## On the effective electron mass of crystals that contain bismuth and the choice of a crystal with a set value

The question is which of 13 crystals that contain bismuth has an effective electron mass of 0.190 mₑ, within 0.020 mₑ. The effective electron mass is calculated with r2SCAN+rVV10 in VASP, one candidate at a time.

The table below lists the candidates together with their minimum direct gap, taken from earlier calculations.

| candidate | minimum direct gap (eV) |
|---|---|
| TaBiC2 (R3m) | 1.57 |
| AgBiP2Se6 (R-3) | 1.67 |
| SnBiSbTe4 (R-3m) | 0.54 |
| ScGeBi3Se7 (P3m1) | 0.92 |
| Bi3SbTe5Se (Cm) | 0.50 |
| Ge2BiSb3Te8 (Pm) | 0.34 |
| NbBiC2 (R3m) | 1.35 |
| GeBi2Sb2Se7 (P3m1) | 0.40 |
| Ge2BiSbS5 (P3m1) | 0.68 |
| TaPb2BiO6 (Pmm2) | 1.79 |
| Bi2BrClO2 (P4mm) | 3.05 |
| AlBiO3 (R3c) | 3.40 |
| CoBiS3 (C2/m) | 0.62 |

In earlier results for crystals that contain bismuth, the minimum direct gap and the effective electron mass mostly rise together, and this relation guided which candidate came next.

A calculation for AlBiO3, the first candidate, yields 0.374 mₑ. The value being too high, the search turns to TaPb2BiO6, which has a smaller minimum direct gap (1.79 eV). Its calculated value is 0.537 mₑ. With TaPb2BiO6, the result moved away from the target despite the rule of thumb, a sign that the minimum direct gap does not account for everything. Since the value exceeds the target, the next candidate is GeBi2Sb2Se7, whose minimum direct gap is smaller at 0.40 eV. Its result is 0.160 mₑ. From the last two results, a linear estimate points to a minimum direct gap of about 0.51 eV. Among the crystals not yet calculated, Bi3SbTe5Se lies nearest, at 0.50 eV, and gives 0.139 mₑ. For Bi3SbTe5Se, the value went in the opposite direction to that expected, so the minimum direct gap alone does not determine the outcome. As the value is below the target, ScGeBi3Se7 is chosen next for its larger minimum direct gap of 0.92 eV, and it gives 0.198 mₑ. Its result meets the target of 0.190 mₑ within the tolerance, which identifies it as the crystal sought.